## Finding the biaxial strain in the (001) plane that gives CeSb (rock salt) a chosen Fermi velocity

We want the Fermi velocity of CeSb (rock salt) to come to 0.82 ×10⁵ m/s, within 0.01 ×10⁵ m/s, and ask which biaxial strain in the (001) plane achieves this. The answer comes from PBEsol calculations in VASP 6.6.1. We can carry out runs at -2, -1, 0, +1 and +2 % and at no other settings.

Starting at -1 %, we find 0.76 ×10⁵ m/s. Too low, then. One point says nothing about direction, so we add a run at 0 % and obtain 0.71 ×10⁵ m/s. The last two points, joined by a straight line, reach the target at about -2.2 %. At -2 %, the nearest setting, the result is 0.82 ×10⁵ m/s. This result lies within the tolerance, which completes the search.